Among 13 crystals of space group Cm, which one has a Young's modulus close to 93.00 GPa? We accept anything within 3.00 GPa. Each run is a PBE calculation in CP2K.

Here is the formation energy of each candidate. We know these from earlier calculations.

```
candidate,formation energy (eV/atom)
Si2Ge3Sn3,0.1115
CuAgGeTe3,-0.0849
Al3SbAsP,-0.4190
Si4Ge5Sn,0.0534
Cs2Sn4Br5Cl5,-1.2654
SiSnPb,0.2724
Pb6Te2Se3S,-0.4884
Si3Ge3Sn2,0.0970
SiGe,0.0167
SiGe3Pb2,0.2048
AlGaIn2Sb4,-0.1394
Pb6TeSe3S2,-0.5066
Ga3In2As2P3,-0.3301
```

Earlier results give us a hint for crystals of space group Cm. Those with a higher formation energy mostly have a higher Young's modulus as well. We let this guide the choice.

Take Si4Ge5Sn first. It gives 118.61 GPa. The value is above the target. Next comes a crystal with a lower formation energy: Ga3In2As2P3, at −0.3301 eV/atom. Its result is 93.66 GPa. This is close enough to 93.00 GPa. So this crystal is the one we wanted.